**Screening films with (0001) faces that contain titanium for a target surface energy**

Using the unnamed code with r2SCAN, I went through 9 films with (0001) faces that contain titanium one at a time to find one with a surface energy of 2.27 J/m², within 0.06 J/m². From earlier calculations, the mean nearest-neighbour distance of each candidate is already known:

```
candidate     crystal structure    film  mean nearest-neighbour distance (Å)
Ti2O3(0001)                R-3c   7.0 Å                               1.9190
TiZnO3(0001)                R-3   9.2 Å                               1.8863
Ti(0001)                    hcp   6.9 Å                               2.7866
MgTiO3(0001)                R-3  13.9 Å                               1.8913
Ti4Al3(0001)             P6_3/m   6.7 Å                               2.7394
TiNiO3(0001)                R-3   9.2 Å                               1.8562
Ti3Ga(0001)            P6_3/mmc   6.9 Å                               2.7677
TiFeO3(0001)                R-3   9.2 Å                               1.9085
TiCoO3(0001)                R-3  14.0 Å                               1.8953
```

The choice leans on earlier results for films with (0001) faces that contain titanium, where a larger mean nearest-neighbour distance has mostly meant a higher surface energy.

I started with MgTiO3(0001), which gives a surface energy of 1.21 J/m².

That's too low, so next is a crystal with a larger mean nearest-neighbour distance: Ti4Al3(0001), at 2.7394 Å. It gives 1.90 J/m².

The result is below the target, so the next candidate should have a larger mean nearest-neighbour distance. Ti(0001) has 2.7866 Å and comes out at 2.26 J/m².

This crystal fits the target of 2.27 J/m². The search ends here.